Calculations with SevenNet-l3i5 in SevenNet 0.13.0 determine at which biaxial strain in the (001) plane the strain normal to the plane of In3AsN2 (Imm2) reaches -1.555 % within 0.300 %. The accessible settings are limited to -2, -1, +1 and +2 %.

The calculation at -1 % comes first and gives 1.341 %.

The current value is too high, and a crystal that is stretched in a plane usually gets thinner across it. Accordingly, +1 % is tried next and yields -1.384 %.

This lies within tolerance, so the search stops after two runs.